This search looks for a crystal among 11 crystals of three elements whose minimum direct gap comes to 0.64 eV, to within 0.10 eV. Each is calculated in turn with LAK in VASP. These calculations start from structures relaxed with PBE. The table lists the known mean atomic mass of each candidate.

\begin{tabular}{lrr}
\hline
candidate & structure & mean atomic mass (u) \\
\hline
NaBiO2 & C2/c & 65.99 \\
ZnGeP2 & I-42d & 49.99 \\
Cu4SnAs10 & R3m & 74.81 \\
MgZnO2 & Pm & 30.42 \\
Hf3Si3N8 & R-3m & 52.27 \\
Rb2Pd3Se4 & Fddd & 89.56 \\
Cd2SeS & R-3m & 83.96 \\
KHgBr3 & R3c & 95.88 \\
MgSn2O5 & Cmcm & 42.71 \\
Si3Ge3N8 & C2 & 29.59 \\
YNbO4 & Imm2 & 40.97 \\
\hline
\end{tabular}

The choice follows a trend seen before in crystals of three elements. A higher mean atomic mass there mostly means a smaller minimum direct gap.

Starting point MgZnO2, result 2.35 eV. This is too high, so a crystal with a higher mean atomic mass comes next: NaBiO2, whose mean atomic mass is 65.99 u. It gives 1.64 eV. Result too high. Next candidate Cd2SeS, mean atomic mass 83.96 u, higher than before. Result 0.70 eV. Target met. This crystal ends the search after three runs.